Search log for TaGeSnC (Pmm2): which pressure gives a lattice parameter a of 3.145 Å, with a tolerance of 0.020 Å? Each point is a PBE calculation in VASP. Only 0, 5, 10, 15 and 20 GPa are available as settings for the runs.

Starting point 0 GPa yields 3.330 Å. Result too high at this point. It is known that pressure usually shortens the lattice parameters. Following that, 10 GPa was tried and gave 3.151 Å. That is within tolerance, so the search stops here.